**A target minimum direct gap among crystals of space group P-6m2**

The aim is to find, among 11 crystals of space group P-6m2, one whose minimum direct gap comes to 1.637 eV, within 0.200 eV. I ran HSE06 in VASP for one candidate at a time. All structures come from an earlier relaxation with r2SCAN, and I used them as they were.

Each candidate is listed below with its mean atomic mass, known in advance.

```
candidate   mean atomic mass (u)
La2BeSb2S                     94
La2BeSb2Te                   110
KMgScH6                       13
Al2GaInS6                     43
SiGeO4                        27
Y2Te2O                        90
Sc2BeP2S                      32
ScZn2Se3F                     62
Sc2AlInO6                     33
LuSc2AlO6                     39
La2BeSb2Se                   102
```

I chose candidates using a trend from earlier results for crystals of space group P-6m2. Within this group, a higher mean atomic mass is mostly accompanied by a smaller minimum direct gap. I calculated La2BeSb2S first. The result was 1.118 eV. The value lies below the target, so I went on to Y2Te2O, whose mean atomic mass is lower (90 u). It gave 1.639 eV. This crystal is the one I was looking for, so the search ends here.